## A screen of point defects in crystals that contain magnesium by maximum gap near the Fermi level

The question is which of 11 point defects in crystals that contain magnesium has a maximum gap near the Fermi level of 2.44 eV, within 0.09 eV. To answer it, the maximum gap near the Fermi level is calculated with PBE in GPAW 26.7.0, one candidate after the other. The change in volume per atom of each candidate is known from earlier calculations and is listed below.

```
candidate    crystal structure                                                                defect  change in volume (%)
Mg6Te5Se                  P3m1                                                                20% Bi                  1.14
Mg3Zn4CdS8                  Pm                                                                25% Al                  1.60
ScAlMgO4                   R3m  Sn-doped, +0.5% biaxial strain in the (0001) plane, cell of 28 atoms                  2.95
Mg3Cd3Te5Se               P3m1                                                              16.7% In                  1.56
MgZnO2                  P4/mmm     Bi-doped, +3% biaxial strain in the (001) plane, cell of 32 atoms                  4.38
MgZn2Cd3S6                P3m1                                            In-doped, cell of 36 atoms                  0.91
MgZnGe2O6                   R3                                            Cd-doped, cell of 40 atoms                  2.28
Mg3B2S6                   Pnnm                                                              16.7% Sb                  2.60
MgSiO3                    Imm2                                                                25% Al                  2.69
MgCd6Te6Se                  Cm                                                              8.33% In                  1.31
MgZrN2                    R-3m                                            In-doped, cell of 28 atoms                  1.07
```

Among point defects in crystals that contain magnesium, a larger change in volume per atom mostly goes with a larger maximum gap near the Fermi level, according to earlier results. The search uses this to choose the next candidate. For MgSiO3 with 25% Al, the first candidate, the calculated maximum gap near the Fermi level is 4.36 eV. The result lies above the target. The next candidate therefore has a smaller change in volume per atom: In-doped MgZrN2, at 1.07 %, which gives 1.18 eV. A linear estimate based on the last two results points to a change in volume per atom of about 1.71 %, and Mg3Zn4CdS8 with 25% Al, the nearest remaining candidate at 1.60 %, yields 1.96 eV. A linear estimate from the last two results places the target near a change in volume per atom of 1.93 %. The closest remaining candidate is Cd-doped MgZnGe2O6 (2.28 %), which yields 2.40 eV. With this result, the search has found its crystal after four runs.